Finding the biaxial strain in the (0001) plane that gives NbN (WC type) a chosen volume per atom

For NbN (WC type), the volume per atom should reach 10.78 Å³, within 0.04 Å³. The task is to find the biaxial strain in the (0001) plane at which this happens. Each run is a MACE-MPA-0 calculation in MACE. We were limited to runs at -1.5, 0, +1.5 and +3 %.

A first run is made at 0 %. It gives 10.91 Å³.

So far the result is too high. Since stretching a crystal usually gives it more volume, the next setting should be -1.5 %. The run with -1.5 % gives 10.69 Å³.

No setting meets the target of 10.78 Å³. It falls between the results for -1.5 % and 0 %, which are neighbours. Both results miss the tolerance. The best choice is -1.5 %, which gives 10.69 Å³. Linear interpolation puts the target at about -0.9 %.